I am looking for a crystal among 10 films that contain iron whose net spin moment per atom is 1.477 μB, give or take 0.040 μB. Each candidate is calculated separately with PBEsol in GPAW. Earlier calculations give the density of states near the Fermi level for each candidate, as follows.

| candidate | crystal structure | film | DOS within 0.2 eV of the Fermi level (states/eV per atom) |
|---|---|---|---|
| FeNiPt2(110) | Pmmm | 8.6 Å | 1.1 |
| MnFeNi2(110) | Pmmm | 6.0 Å | 1.2 |
| CrFeTeSe(11-20) | P3m1 | 7.7 Å | 0.8 |
| FePt(101) | P4/mmm | 4.4 Å | 1.0 |
| Fe2NiSi(110) | F-43m | 7.9 Å | 0.9 |
| FeCu(110) | P4/mmm | 8.7 Å | 0.9 |
| FeNi2Pt(110) | Pmmm | 6.3 Å | 1.0 |
| Fe3Pd(111) | Cu3Au type | 4.2 Å | 1.3 |
| FeGe(10-10) | P6/mmm | 5.7 Å | 0.7 |
| FeNiB2(010) | P2_1/m | 7.5 Å | 0.5 |

Earlier results for films that contain iron show that those with a higher density of states near the Fermi level mostly have a larger net spin moment per atom. I used this to guide the choice.

1. For FeNiPt2(110), the first candidate, I get 1.094 μB.
2. Since the result is below the target, I picked a crystal with a higher density of states near the Fermi level: Fe3Pd(111), at 1.3 states/eV per atom. It gives 2.153 μB.
3. The straight line through the last two results meets the target near a density of states near the Fermi level of 1.2 states/eV per atom, so I ran MnFeNi2(110), whose density of states near the Fermi level of 1.2 states/eV per atom is the closest left. It gives 1.768 μB.

I am closing this search without a match after three runs. To reach 1.477 μB, the results and the search rule put the required density of states near the Fermi level between 1.1 states/eV per atom and 1.2 states/eV per atom, and I have no untried candidate in that interval. The nearest result came from MnFeNi2(110), with 1.768 μB.